Pressure as a handle on the lattice parameter a of ZrSe2 (CdI2 type)

For ZrSe2 (CdI2 type), we want the pressure that gives a lattice parameter a of 3.7159 Å within 0.0020 Å. Calculations with PBE+D3(BJ) in VASP settle this. Only the settings 0, 0.5, 1 and 2 GPa are available for runs.

The first run, at 0 GPa, gives 3.7389 Å. Our value is too high. It is known that pressure usually shortens the lattice parameters. Following that, we try 1 GPa and obtain 3.7166 Å. That is close enough to the target of 3.7159 Å, and the search stops.